Our target is a density of 3.071 g/cm³ for Mg2TeS (P3m1), within 0.007 g/cm³, and the setting to vary is the biaxial strain in the (11-20) plane. Each run is a PET-OMAD-S calculation in UPET. Only certain settings are open to the calculations here, namely -2.4, -1.2, 0, +1.2 and +2.4 %.

We begin at -1.2 %, which yields 3.178 g/cm³.
So far the value is too high. Since stretching a crystal usually lowers its density, the next setting to try is 0 %, which gives 3.145 g/cm³.
If the last two results are joined by a straight line, the target lies at about +2.7 %. The nearest setting available, +2.4 %, gives 3.067 g/cm³.
Close enough to the target of 3.071 g/cm³, that result ends the search.

The table that follows brings together every run mentioned so far, in the order in which it was made.

```
strain (%)  density (g/cm³)
-1.2                  3.178
0                     3.145
2.4                   3.067
```